The mean nearest-neighbour distance of CsH (CsCl type) as a function of biaxial strain in the (111) plane

The aim is to determine at which biaxial strain in the (111) plane the mean nearest-neighbour distance of CsH (CsCl type) reaches 3.204 Å, within 0.004 Å. This is addressed with calculations at the PET-OMAD-S level in UPET. Calculations are available only at 0, +1, +2 and +3 %.

At 0 %, the starting point, the calculation gives 3.232 Å. A value that is too high at the very edge of the range leaves only one direction open. Accordingly, +1 % is tried next, with a result of 3.205 Å. The value is thus close enough to the target of 3.204 Å, and the search concludes.